# Solution: a crystal among crystals that contain aluminium with a set band gap

We search 13 crystals that contain aluminium for a band gap of 0.74 eV, allowing 0.08 eV. The candidates are calculated one after another with LDA, using FLEUR.

Below, each candidate is listed with its mean atomic mass, which is known beforehand.

| candidate | structure | mean atomic mass (u) |
|---|---|---|
| ScAlO3 | cubic perovskite | 23.99 |
| Al3SbAsP | P3m1 | 51.43 |
| Al2PdSn2 | P-3m1 | 79.56 |
| Ti3AlCu2 | Pmmn | 49.61 |
| Sc2AlInO6 | R3 | 32.77 |
| AlGa3SbP3 | Pmm2 | 56.35 |
| Ti3Al6CuPt2 | Imm2 | 63.27 |
| ZnAlInO4 | R3m | 38.74 |
| AlGa3SbAs3 | Pmm2 | 72.83 |
| AlGa2As3 | P3m1 | 65.20 |
| TiAlMo2 | Heusler | 66.69 |
| Ta4Al11Pt | C222 | 75.98 |
| Al8Ni6CuPt | Pmmm | 51.66 |

The choice is guided by earlier results for crystals that contain aluminium, in which a higher mean atomic mass mostly comes with a smaller band gap.

For the first candidate, ZnAlInO4, the calculation gives 1.93 eV.

This is too high, so the next candidate should have a higher mean atomic mass: AlGa3SbP3, with 56.35 u. It gives 0.67 eV.

This is the crystal we were looking for, so the search ends here.